Crystals of space group C2/m and their formation energies: finding a match

So here's the problem: of 16 crystals of space group C2/m, which one has a formation energy of −2.787 eV/atom, to within 0.100 eV/atom? We'll compute the formation energy one candidate at a time, with PBEsol in CP2K.

From earlier calculations, we already know the volume per atom of each candidate:

```
candidate    volume per atom (Å³)
SrTl2PbI6                   41.09
Ti2WSnS8                    20.38
TiNb4N5                     10.40
In3Ag5O4                    18.69
BaBiO3                      17.09
Sr4TiSnO8                   14.42
Cd5TeSe4                    23.68
ZrNb4N5                     10.92
V2Cd2O7                     14.14
Tl2BiSbTe4                  33.90
Ti2Co3PtIr2                 12.86
HfNb4N5                     10.81
Sc2GaN3                     10.69
Sc3In2N5                    11.86
HfSi3O8                      8.94
Nb2S5                       26.56
```

Among crystals of space group C2/m, a larger volume per atom has mostly gone with a higher formation energy in earlier results, so we can use the volume per atom as a guide.

The first candidate is Cd5TeSe4, which gives −0.416 eV/atom. We're over the target, so the next candidate should have a smaller volume per atom. HfSi3O8 has 8.94 Å³, and it comes out at −2.868 eV/atom. This is close enough to the target of −2.787 eV/atom, so the search can stop with this crystal.